**Target volume per atom for NbFePb2O6 (P4/mmm): a search over biaxial strain in the (100) plane**

I search for the biaxial strain in the (100) plane that brings the volume per atom of NbFePb2O6 (P4/mmm) to 12.950 Å³ ± 0.020 Å³, calculating with PBE in VASP. I can run calculations only at the following settings: -1, -0.5, 0, +0.5 and +1 %.

My first run is at 0 %. It gives 13.044 Å³. Result so far: too high. It is known that stretching a crystal usually gives it more volume, which points to -0.5 %. That run gives 12.959 Å³. With 12.959 Å³ at -0.5 %, the target of 12.950 Å³ is met, using two runs in all.